**Effect of biaxial strain in the (100) plane on the minimum direct gap of PtSnS4 (P2/m)**

The search determines the biaxial strain in the (100) plane at which the minimum direct gap of PtSnS4 (P2/m) reaches 1.14 eV to within 0.01 eV, using PBE+D3(BJ) calculations in VASP 6.6.1. The computed data cover only the settings -1, -0.5, 0, +0.5 and +1 %.

A first calculation at 0 % yields 1.11 eV. This is too low, and the direction is not yet known, so a second run is made at +1 %, giving 0.98 eV. Since the value moved away from the target, -0.5 %, on the opposite side, is tried: 1.18 eV. Neither -0.5 % nor 0 %, adjacent among the available settings, gives a result within the tolerance of the target value, although the target of 1.14 eV lies between them. The best available is 0 %, at 1.11 eV. The straight line joining the two results meets the target at about -0.21 %.